The aim here is to find the biaxial strain in the (0001) plane at which GaSe (R3m) has a minimum direct gap of 1.69 eV, to within 0.05 eV. The runs were done with r2SCAN+D3(BJ) in GPAW 26.7.0. Bear in mind that we can only look at -2, -1, 0, +1 and +2 %, since those are the settings for which runs can be done here.

Starting from 0 %, the first result is 1.45 eV. Too low so far, and one point is not enough to choose a direction. The second run, at +1 %, gives 1.19 eV. A straight-line estimate through the last two runs lands at about -0.9 %. Since -1 % is the nearest available setting, that was run next, giving 1.72 eV. At -1 % the result is 1.72 eV, close enough to 1.69 eV. The search took three runs.